### A target band gap among crystals of three elements

The question: which of 14 crystals of three elements has a band gap of 7.232 eV, within 0.200 eV? The band gap is calculated with PBE0 in the unnamed code, one candidate at a time. The atomic positions and cells had already been relaxed with PBE+D3(BJ). We already know the mean atomic mass of every candidate. It is listed below:

```
candidate	structure	mean atomic mass (u)
WMoS4	P-3m1	68
In4Se3S	R3m	91
V2Mo2O11	R-3m	31
AgSbCl4	C2/m	62
In4SeS3	R3m	79
SiGeF8	C2/m	25
VBrCl	Cm	55
WMoSe4	P-3m1	99
WMoO4	P-3m1	57
HfPtS4	C2/m	84
GeSnF8	C2/m	34
In2SeS	R3m	85
GePbF8	C2/m	43
MgHgI4	P-4m2	122
```

Earlier results for crystals of three elements show a trend. Those with a higher mean atomic mass mostly have a smaller band gap. We use this to guide the choice. Starting with HfPtS4, we obtain 1.918 eV. The last result is too low. So the next candidate has a lower mean atomic mass: SiGeF8, at 25 u. It gives 7.337 eV. This is the crystal we were looking for. Its result matches the target, 7.232 eV.